The aim was to identify which of 10 crystals of space group P-6m2 that contain oxygen had a band gap of 1.98 eV within 0.20 eV. Candidates were calculated one after the other with HSE06@PBE in GPAW. The geometries were taken from an earlier relaxation with PBE.

The previously known mean atomic mass of the candidates is tabulated below.

```
candidate  mean atomic mass (u)
Y2Te2O                    89.80
GaInBi2O6                 69.85
SiGeO4                    27.45
MgZnO2                    30.42
Al2CO                     20.49
KCaCO3F                   22.60
LiInO2                    38.44
La2AlBiO6                 60.98
Lu2GaInO6                 63.05
La2InBiO6                 69.76
```

The selection relied on a trend observed earlier for crystals of space group P-6m2 that contain oxygen: where the mean atomic mass was higher, the band gap was mostly smaller. We began with Al2CO, which gave 2.83 eV. As the result was too high, MgZnO2 followed, with a higher mean atomic mass of 30.42 u. It gave 2.89 eV. Against the expected tendency, MgZnO2 gave a value further from the target. The mean atomic mass was therefore not the only factor, and the search went on. Since the value exceeded the target, the next candidate was chosen with a higher mean atomic mass. The calculation for LiInO2 (38.44 u) yielded 1.97 eV. This crystal was therefore identified as the one sought, and the search ended after three runs.